Out of 10 point defects in crystals that contain antimony, the aim was to find one with a change in volume per atom of -1.264 %, allowing 0.100 %. Candidates were calculated one after another with rVV10 in the unnamed code. Each candidate's distance to the site's neighbours had been calculated earlier. The values were as follows.

| candidate | crystal structure | defect | mean distance to neighbours (Å) |
|---|---|---|---|
| Ga2GeSb2Te7 | P3m1 | Pb-doped, cell of 48 atoms | 3.181 |
| ScGeSbTe4 | R3m | Hg-doped, cell of 28 atoms | 3.199 |
| Ge3Sb2Se6 | R3m | 25% Si | 2.775 |
| Bi2Sb2Te3Se3 | R3m | As-doped, cell of 40 atoms | 2.808 |
| Bi2Sb2Te5S | Cm | Cd-doped, cell of 30 atoms | 3.121 |
| Al2SbP | P-4m2 | Ge-doped, cell of 32 atoms | 2.473 |
| AlGe2SbTe5 | P3m1 | Cd-doped, cell of 36 atoms | 3.061 |
| Sc2GeSb2Te7 | P3m1 | As-doped, cell of 36 atoms | 2.680 |
| BiSbAs2O8 | Pm | Si-doped, cell of 36 atoms | 1.650 |
| Sb4Te3Se3 | C2/m | Pb-doped, cell of 30 atoms | 3.179 |

For point defects in crystals that contain antimony, earlier results indicated that a larger distance to the site's neighbours mostly went with a larger change in volume per atom. We used this to choose among the candidates.

The search started with Si-doped BiSbAs2O8. Its change in volume per atom was -1.921 %.

The last value fell short of the target, so Ge-doped Al2SbP, with its larger distance to the site's neighbours of 2.473 Å, was calculated next, giving -1.355 %.

This crystal met the target within the tolerance, and the search ended after two runs.